## LuNbO4 (P-4m2): finding the right pressure for a target change in volume per atom

What pressure puts the change in volume per atom of LuNbO4 (P-4m2) at -6.783 %? Within 0.200 % is good enough. We try settings one by one with r2SCAN in VASP 6.6.1. The choices are 4, 8, 12 and 16 GPa. Those are the only settings we can run.

Start with 12 GPa. It comes out at -5.438 %. That's too high. One run doesn't tell us which way to go. So we try 8 GPa next. It gives -3.841 %. The straight line through the last two results reaches the target near 15.4 GPa. So next is 16 GPa, the closest we have. That gives -6.906 %. That is close enough to -6.783 %. The search is done after three runs.